## Biaxial strain in the (100) plane required for a target volume per atom in YSc2N3 (C2/m)

A target volume per atom of 12.82 Å³, with a tolerance of 0.03 Å³, is set for YSc2N3 (C2/m). The required biaxial strain in the (100) plane is located by calculations with PET-OMat-S+D3(BJ) in UPET. Runs are possible only at the following settings: 0, +1, +2 and +3 %.

The initial calculation is performed at 0 % and yields 12.28 Å³. The value obtained so far is too low. Since stretching a crystal usually gives it more volume, +2 % was run next, and 12.65 Å³ was obtained. A linear estimate from the last two runs places the target at about +2.9 %. The run is made at +3 %, the nearest available setting, and gives 12.84 Å³. The target of 12.82 Å³ is thereby met within the tolerance. No further runs are needed.